### Screening crystals that contain aluminium by minimum direct gap

The question was which of 12 crystals that contain aluminium has a minimum direct gap of 9.02 eV, within 0.10 eV. I calculated the minimum direct gap one candidate at a time with rSCAN in GPAW. The crystal structures were relaxed with r2SCAN before these calculations. Below is the mean atomic mass of each candidate, which was known beforehand.

```
candidate         mean atomic mass (u)
GaAlAs2 (Pmc2_1)                 61.64
AlGa2In3P6 (Pm)                  58.06
GaAlSb2 (Pmc2_1)                 85.06
LaYScAlO6 (R3)                   39.57
AlF3 (R-3c)                      20.99
Al3InO6 (Pm)                     29.18
Al3AsP2 (P3m1)                   36.30
Al5Ga3As8 (P3m1)                 58.97
Al3GaB2N6 (P3m1)                 21.36
AlIn3As2P2 (C2)                  72.90
ScAl2GaSe6 (R3)                  64.25
Al2InAsP2 (P3m1)                 50.94
```

To choose, I relied on what earlier results show for crystals that contain aluminium: where the mean atomic mass is higher, the minimum direct gap is mostly smaller.

Starting with GaAlAs2, I got a minimum direct gap of 1.48 eV. The value was below the target. Going to a lower mean atomic mass meant AlF3, at 20.99 u, which gave 9.06 eV. That puts it within the tolerance, so I stopped the search with this crystal.